Mean nearest-neighbour distance of SiC (zinc blende) as a function of shear strain between [110] and [001]

The question is which shear strain between [110] and [001] brings the mean nearest-neighbour distance of SiC (zinc blende) to 1.869 Å, within 0.001 Å. It is answered with LDA in ABINIT. Values are available at 0, +0.75, +1.5 and +2.25 %. Other settings have no entries.

We start at 0 %. This gives 1.873 Å. At the end setting of the first run, the value was too high. So the search can only move one way. +0.75 % comes next, with a result of 1.869 Å. The result is within the tolerance, so no further run is needed.